At which biaxial strain in the (111) plane does the density of BN (zinc blende) come to 3.45 g/cm³, within a tolerance of 0.01 g/cm³? This is established through calculations with PBEsol using Quantum ESPRESSO. The set of permitted settings comprises -2, -1, 0, +1 and +2 % and nothing beyond these.

The starting point is 0 %, which gives 3.51 g/cm³. It is known that stretching a crystal usually lowers its density. As the value at this stage is too high, the search proceeds to +2 %, which gives 3.39 g/cm³. A linear estimate based on the last two results places the target near +1.0 %. The run is therefore made at +1 %, the closest available setting, and yields 3.45 g/cm³. This value lies within the tolerance, and the search concludes.